For TiSiN2O (Cc), I searched for the strain along [001] under uniaxial stress that sets its uniaxial stress to 0.6 GPa, within 0.1 GPa, using PBEsol in the unnamed plane-wave code. Only the following settings could be computed: -1, -0.5, +0.5 and +1 %.

The first calculation, at +1 %, comes out at 1.4 GPa.

So far the value was too high. It is well established that more stretching needs more tensile stress, so the next setting to try was +0.5 %, and it gave 0.7 GPa.

This is within the tolerance, so the search is over.